# HfTi3AlN3 (P-3m1): matching a target uniaxial stress by adjusting the strain along [0001] under uniaxial stress

For HfTi3AlN3 (P-3m1), we look for the strain along [0001] under uniaxial stress at which the uniaxial stress comes to -3.2 GPa within 0.3 GPa. All runs use PBE and are done in SIESTA. Runs can be done at -1, -0.5, +0.5 and +1 %, but not at any setting in between or beyond.

A first calculation at -0.5 % yields -1.5 GPa. Physics helps here: more stretching needs more tensile stress. As the current value is too high, we move to -1 %. The result is -3.1 GPa. This lies within the tolerance, and we stop here after two runs.